Using LDA in VASP, I searched for the strain along [1-100] under uniaxial stress at which the mean nearest-neighbour distance of AlAs (wurtzite) equals 2.4458 Å, within a tolerance of 0.0006 Å. The calculations can only be carried out at -0.75, 0, +0.75 and +1.5 %, so the answer is limited to these settings.

At +0.75 %, the first calculation gave 2.4437 Å. It is known that stretching a crystal usually moves its atoms apart. As the value was too low, the next run used +1.5 %, and the result was 2.4460 Å. With this result the target is met within the tolerance, after two runs. Between the runs, exactly 2.4458 Å would lie at about +1.435 %, by interpolation.